Search among crystals that contain calcium for a specified entropy at 298 K

This section describes a search among 12 crystals that contain calcium for an entropy at 298 K of 36 J/(K·mol of atoms) (tolerance 1 J/(K·mol of atoms)). Candidates were calculated sequentially with PBEsol in VASP 6.6.1.

Earlier calculations provide the volume per atom for every candidate. These values are collected in the following table.

| candidate | structure | volume per atom (Å³) |
|---|---|---|
| Sr3CaO4 | Pm-3m | 16.174 |
| Ca3MgGe2 | Pn-3m | 28.146 |
| CaAuSb | half-Heusler | 25.122 |
| CaWO4 | I4_1/amd | 14.979 |
| SrCa3Br2N2 | Pm | 20.908 |
| CaPb3S4 | Pm-3m | 24.994 |
| CaSn | Cmcm | 29.359 |
| Ca2MgC3N6 | C2/m | 13.024 |
| Ca3CdF8 | Pm-3m | 13.279 |
| CaCl2 | Pbcn | 27.036 |
| SrCa3Te4 | Pm-3m | 32.581 |
| Ba2CaWO6 | I4/m | 14.603 |

Earlier results for crystals that contain calcium show that those with a larger volume per atom mostly have a higher entropy at 298 K, and this trend was used to guide the choice of candidates. We began with Ca2MgC3N6, obtaining an entropy at 298 K of 17 J/(K·mol of atoms). As the result falls short of the target, we turned to Ca3MgGe2, whose volume per atom is larger (28.146 Å³). The calculated value is 36 J/(K·mol of atoms). This crystal meets the requirement, and no further candidates were examined.